**Target band gap: a search over crystals that contain selenium**

Among 11 crystals that contain selenium, which reaches a band gap of 0.341 eV to within 0.030 eV? Calculations with CP2K 2026.2 at the PBE+D3(BJ) level, one crystal at a time, decide it.

The mean atomic mass is already known for all candidates:

```
candidate   structure  mean atomic mass (u)
In6Se5S            Cm                 92.99
CdCu2SiSe4        I-4                 72.93
CuBiTeSe          R3m                119.77
InAgSe2         I-42d                 95.16
Cd2SeS         Pmn2_1                 83.96
InSe         P6_3/mmc                 96.90
Mg2SeS            R3m                 39.91
CaCu2SnSe4      I-42m                 75.22
Ag2Se          I4/mmm                 98.24
Al2SeS2         P-3m1                 39.41
CaSe3            Pmm2                 69.25
```

Earlier results show that, for crystals that contain selenium, the band gap is mostly smaller when the mean atomic mass is higher. This guides which candidate comes next.

First up is Cd2SeS: 0.734 eV. Since the value is too high, we pick InSe with its higher mean atomic mass (96.90 u) and obtain 0.343 eV. The result is within tolerance, so this is the crystal sought, and the search ends after two runs.